### Strain along [1-100] under uniaxial stress and the volume per atom of EuAl9Co2 (P6/mmm): locating a target value

We want the volume per atom of EuAl9Co2 (P6/mmm) to be 17.62 Å³, within 0.01 Å³. The question is which strain along [1-100] under uniaxial stress gives this. Calculations with MACE-MPA-0 in MACE 0.3.16 answer it. Calculations are available only at 0, +1.5, +3 and +4.5 %.

The first run is at +4.5 %. It gives 17.72 Å³. The value so far is too high. We know that stretching a crystal usually gives it more volume. So the next setting is +1.5 %, on the side this points to. It gives 17.53 Å³. The last two runs define a straight line. On it, the target lies at roughly +2.9 %. The closest setting we can use is +3 %, which gives 17.62 Å³. This is within the tolerance, so the search ends.